# Matching a desired band gap within films that contain gallium

We search 15 films that contain gallium for a band gap of 1.01 eV within 0.08 eV. The band gap of each candidate is calculated separately with PBEsol in the unnamed code.

We list the mean nearest-neighbour distance of the candidates in the table below. The values are taken from earlier calculations.

```
candidate        crystal structure                     film  mean nearest-neighbour distance (Å)
GaNiPdAs(100)               Pmn2_1                    7.0 Å                               2.3609
AlGa4InAs6(010)                 Cm                    6.1 Å                               2.4584
Ga4InAs5(11-20)                R3m                    8.1 Å                               2.4540
AlGa2In2P5(010)                 Cm                    7.9 Å                               2.3754
Ti2GaIn4(100)                    –  10 Å, Ga at the surface                               2.8144
ScGaO3(11-20)                  R3c                    5.2 Å                               1.9270
Ga2SbAs(11-20)                 R3m                    4.2 Å                               2.4580
Ga4BN5(10-10)                    –   14 Å, B at the surface                               1.8112
ScGa3C3(11-20)               P-6m2                    3.4 Å                               1.9811
MgGa3Ni4(10-10)               R-3m                    5.9 Å                               2.3935
GaInAs2(11-20)                 R3m                    8.3 Å                               2.4860
ThGaRh(10-10)                P-62m                   12.3 Å                               2.7116
YGaO3(001)                    C2/m                   12.0 Å                               1.9124
GaIn(110)                CsCl type                   12.5 Å                               3.0308
GaAlN2(100)                  P-4m2                   14.1 Å                               1.8871
```

Earlier results for films that contain gallium show that those with a larger mean nearest-neighbour distance mostly have a smaller band gap. This guides the choice among the candidates. The first candidate is Ti2GaIn4(100), with a band gap of 0.00 eV. This result is too low, so the next candidate should have a smaller mean nearest-neighbour distance. It is Ga4InAs5(11-20), with a mean nearest-neighbour distance of 2.4540 Å, and gives 0.96 eV. This value is within the tolerance. The search ends with this crystal, after two runs.